Finding the pressure at which HgSnTeSe (Ima2) reaches a target volume per atom

The question here is at which pressure the volume per atom of HgSnTeSe (Ima2) reaches 29.763 Å³, within 0.200 Å³. Calculations with PBE in VASP are used to answer it. Only the settings 0, 1.5, 3 and 6 GPa were available for the runs.

The first run, at 6 GPa, gives 25.019 Å³. It is known that pressure lowers the volume per atom. With the present value too low, the next run therefore uses 3 GPa, which yields 26.616 Å³. Still short of the target after a step in the right direction, the search goes on to 1.5 GPa. The result is 27.687 Å³. According to a linear estimate from the last two runs, the target lies near −1.4 GPa. The closest available setting, 0 GPa, gives 29.878 Å³. Since this result is close enough to the target of 29.763 Å³, the search ends.